The task is to find, among 10 films with (100) faces, one with an ionisation energy of 5.213 eV, within 0.100 eV. Candidates are calculated one by one with PBEsol in CP2K 2026.2. The geometries used here were relaxed with HSE06 first.

The band gap of every candidate has been calculated before. These values appear in the table.

| candidate | crystal structure | film | band gap (eV) |
|---|---|---|---|
| ZnCd4Te4Se(100) | I-4m2 | 9.0 Å | 1.4 |
| Ba2Cu2O3(100) | C2/m | 12.9 Å | 1.7 |
| HfO2(100) | P2_1/c | 15.1 Å | 3.8 |
| Zn2GeSnAs4(100) | I-4 | 8.6 Å | 0.2 |
| Cd4HgTe4Se(100) | Imm2 | 6.8 Å | 1.4 |
| CdHg2Se2S(100) | Cmc2_1 | 12.8 Å | 0.8 |
| TaZn2N3(100) | Cmc2_1 | 9.7 Å | 2.3 |
| TeO2(100) | P2_12_12_1 | 6.4 Å | 2.6 |
| SrAlGaSe4(100) | P4/nbm | 11.5 Å | 2.0 |
| Sr3SiO(100) | Pnma | 3.5 Å | 0.1 |

Among films with (100) faces, those with a larger band gap mostly have a higher ionisation energy. We use this trend to choose the next candidate.

1. For the first candidate, SrAlGaSe4(100), the ionisation energy is 6.084 eV.
2. The result is above the target, so we pick a crystal with a smaller band gap. This is ZnCd4Te4Se(100), with 1.4 eV. It yields 5.236 eV.

This crystal is the one we were looking for. The search ends after two runs.